### Sifting through sheets that contain nitrogen in pursuit of a given ionisation energy

Here the search runs over 8 sheets that contain nitrogen: the aim is an ionisation energy of 6.293 eV, within 0.030 eV, and each candidate is calculated on its own with HSEsol in VASP. Before any of these values were calculated, the structures were relaxed using PBE. Previous calculations supply the band gap of all the candidates, gathered in the table below.

```
candidate  band gap (eV)
Sn2BrN               1.1
Ge2BrN               1.5
GeSnBrN              1.3
Al3BN4               4.1
AlN                  4.0
BN                   5.8
AlB3N4               5.2
AlBN2                4.6
```

Looking at earlier results for sheets that contain nitrogen, a larger band gap generally comes with a higher ionisation energy. This trend, limited to sheets that contain nitrogen, shapes the search.

For Sn2BrN, the first crystal calculated, the ionisation energy is 5.802 eV. Too low, so we turn to a larger band gap, choosing AlN (4.0 eV), which gives 6.200 eV. Joining the last two results with a straight line gives a band gap of about 4.7 eV for the target, and among the remaining crystals AlBN2 (4.6 eV) lies nearest. Its result is 6.295 eV. This is the crystal being sought, so the search ends here.